Among 14 crystals of space group Cm, one is sought whose effective electron mass equals 0.344 mₑ to within 0.020 mₑ. Candidates are calculated in turn with WC, using GPAW. Before these calculations, the structures were relaxed with a different method, PBEsol.

For each of the candidates, the band gap is already known from previous calculations and is shown below.

| candidate | band gap (eV) |
|---|---|
| ZnCd2HgTe4 | 0.314 |
| SiGeSnN4 | 1.087 |
| Al2GaSb2As | 0.759 |
| Zn2SO | 1.180 |
| Pb4Te2SeS | 0.851 |
| InPN2O | 2.310 |
| AlGaO3 | 3.116 |
| Sc2GaIn3N6 | 1.087 |
| AlGaS3 | 1.260 |
| ScAlGaIn3N6 | 0.928 |
| Al2InSb2As | 0.529 |
| Zn4Te2SeS | 0.823 |
| Mg2ZnHg2Te5 | 0.637 |
| Al2GaIn2P5 | 1.397 |

The choice follows a trend seen in earlier results for crystals of space group Cm, in which a larger band gap mostly goes with a larger effective electron mass.

The search begins with SiGeSnN4. Its effective electron mass is calculated to be 0.280 mₑ.

A larger band gap is called for, as the last value was too low. For Al2GaIn2P5, with a band gap of 1.397 eV, the calculation gives 0.332 mₑ.

Since this result is within the tolerance, the crystal in question is the one looked for.